We seek the strain along [1-100] under uniaxial stress at which W3MoSe4S4 (P3m1) has a uniaxial stress of 2.328 GPa (tolerance 0.500 GPa). The uniaxial stress is calculated with PBE+D3(BJ), using VASP. Restrict the search to -2.4, -1.2, +1.2 and +2.4 %, since these are the only settings at which runs can be carried out.

Starting at -2.4 %, the calculation gives -5.447 GPa.

So far the result is too low, and more stretching needs more tensile stress. This points to -1.2 %, where we obtain -2.637 GPa.

Linearly, the target would lie at about +0.9 %. The closest setting available is +1.2 %. It gives 2.449 GPa.

That lies within the tolerance, and the search is complete after three runs.